**Screening of antimony-doped crystals for a given change in volume per atom**

This section searches 14 antimony-doped crystals for a change in volume per atom of 4.06 % ± 0.20 %. Calculations use PBE in VASP, one candidate at a time. Table: distance to the site's neighbours per candidate, from earlier calculations.

```
candidate    crystal structure                                                                defect  mean distance to neighbours (Å)
Si7C                      Amm2                                            Sb-doped, cell of 32 atoms                           2.6160
ZrHfTi2Si8                  Cm                                            Sb-doped, cell of 24 atoms                           2.7024
CsBi2              cubic Laves                                            Sb-doped, cell of 24 atoms                           3.4446
MgO                      Pm-3n                                            Sb-doped, cell of 24 atoms                           2.2795
Nb6InSn                   Pm-3                                            Sb-doped, cell of 32 atoms                           2.9548
CdPbTeSe                   R3m                                            Sb-doped, cell of 28 atoms                           3.1036
Si3Ge4Sn                  Amm2     Sb-doped, −2% biaxial strain in the (001) plane, cell of 32 atoms                           2.6309
Ni2Pt2Si3Ge               P4mm     Sb-doped, −2% biaxial strain in the (001) plane, cell of 32 atoms                           2.7496
GeTe                       R3m  Sb-doped, +1.6% biaxial strain in the (0001) plane, cell of 32 atoms                           2.9757
LaRuSi                  P4/nmm                                            Sb-doped, cell of 24 atoms                           2.6741
Si7Ge3                    Imm2                                            Sb-doped, cell of 30 atoms                           2.6061
AlGa2InAs4                 R3m                                            Sb-doped, cell of 32 atoms                           2.6353
Zn2Cd2TeS3                P3m1                                            Sb-doped, cell of 32 atoms                           2.7084
Pt4Si3Ge                    Pm                                            Sb-doped, cell of 32 atoms                           2.7816
```

The choice of the next candidate follows a trend seen in earlier results for antimony-doped crystals: a larger distance to the site's neighbours mostly comes with a smaller change in volume per atom.

First calculated: Sb-doped Si7Ge3, with a change in volume per atom of 1.26 %. The result falls short of the target. The next choice, Sb-doped MgO, has a smaller distance to the site's neighbours of 2.2795 Å and gives 3.98 %. The crystal sought has been found, after two runs.